Target: a lattice parameter a of 3.023 Å ± 0.003 Å for SiC (wurtzite), by adjusting the pressure. Calculations: Vashishta, LAMMPS. The calculations can be run at 0, 5, 10, 15 and 20 GPa and at no other settings.

We start at 0 GPa and obtain 3.071 Å.
So far the result is too high. It is known that pressure usually shortens the lattice parameters, so 10 GPa is the next setting to try. It gives 3.036 Å.
A linear estimate from the last two points puts the target near 13.7 GPa. We run at 15 GPa, the closest setting, and get 3.021 Å.
That is close enough to the target of 3.023 Å, and no further runs are needed.